To find out which biaxial strain in the (0001) plane gives MoP (WC type) a density of 7.543 g/cm³, within 0.008 g/cm³, we carry out a series of PBEsol calculations in GPAW. Calculations are available only at the following settings: -1.5, -1, -0.5 and 0 %.

The search opens with a run at 0 %, which gives 7.441 g/cm³. With the result too low, we can rely on a simple physical fact: stretching a crystal usually lowers its density. The setting that this suggests next is −0.5 %, and it gives 7.492 g/cm³.

A linear estimate from the last two points puts the target near −1.00 %, so we run at −1 %, the closest setting, and obtain 7.543 g/cm³. This is within the tolerance, so the search ends here after three runs.